Which of 11 crystals that contain silicon reaches a density of 2.1 g/cm³, within 0.2 g/cm³? To answer this, I computed the density of one candidate at a time with PBE in the unnamed plane-wave code.

I list below the mean atomic mass of each candidate, which is known in advance.

```
candidate,mean atomic mass (u)
Si2Br3 (P4/mmm),59.18
PtSiGe3 (P3m1),88.21
Ti2Si3 (P4mm),36.00
WSi2 (fluorite),80.00
SiS3 (Im-3m),31.07
SiB6 (Pm-3m),13.28
Sc4Si (Pm-3m),41.58
SiB4 (Im-3m),14.27
Si3Sb2Te (P3m1),75.90
Si3Sb2 (R-3m),65.55
SiSbTe2 (P6/mmm),101.26
```

For crystals that contain silicon, previous results indicate that the density is mostly higher when the mean atomic mass is higher. This guided my selection. I began with SiB4 and found a density of 2.5 g/cm³. That is too high. Moving to a lower mean atomic mass, I calculated SiB6, whose mean atomic mass is 13.28 u, and found 2.2 g/cm³. This agrees with 2.1 g/cm³ within the tolerance, so no further candidates needed to be examined.